Screening of crystals that contain copper with respect to mean nearest-neighbour distance

Among 14 crystals that contain copper, the one with a mean nearest-neighbour distance of 2.7059 Å, within 0.0300 Å, was sought. The mean nearest-neighbour distance was calculated for one candidate at a time at the PBEsol level with VASP 6.6.1.

The table below summarizes the mean atomic mass of the candidates, which was known prior to the search.

| candidate | mean atomic mass (u) |
|---|---|
| Sc4CuAg3 (Im-3m) | 70.87 |
| CuAu2 (P-3m1) | 152.50 |
| Zn2CuO3 (I-4m2) | 40.38 |
| Al2CuAgTe4 (P1) | 91.97 |
| TiCu2 (P6/mmm) | 58.32 |
| Al5CuRu4 (P-6m2) | 60.27 |
| Cu2SiO3 (Cmc2_1) | 33.86 |
| CaCu2PbSe4 (I-4) | 86.28 |
| Cu4GeTe5 (R-3m) | 96.48 |
| Ba2YCu3O8 (P4/mmm) | 48.73 |
| Al2Ni2CuAg (Amm2) | 57.13 |
| BaCuSnSe4 (I4mm) | 90.78 |
| LiCuAgS2 (I-4m2) | 48.50 |
| CoCu2 (I4/mmm) | 62.01 |

Candidates were selected with the help of earlier results for crystals that contain copper, which show that a higher mean atomic mass mostly coincides with a larger mean nearest-neighbour distance. The first candidate was Ba2YCu3O8, for which a mean nearest-neighbour distance of 2.0954 Å was obtained. Since the value fell short of the target, Cu4GeTe5, with a higher mean atomic mass of 96.48 u, was calculated next, yielding 2.7149 Å. With this value, the crystal sought was found, and no further candidates were examined.